### Finding the thickness of a hydrogen-capped film with (11-20) faces that gives SiGe3 (R3m) a chosen electron affinity

Using PBE in VASP, we look for the thickness of a hydrogen-capped film with (11-20) faces that brings the electron affinity of SiGe3 (R3m) to 3.583 eV, within 0.010 eV. You may choose only among 6, 8, 10 and 12 Å, since no other settings can be run.

We start at 6 Å. This gives 3.329 eV. The first run was made at an extreme setting, and the result was below the target. This leaves settings on one side only. We therefore try 8 Å next and obtain 3.405 eV. Since the last step fell short of the target, we go on to 10 Å. The result is 3.588 eV. This is within the tolerance, so the search ends after three runs.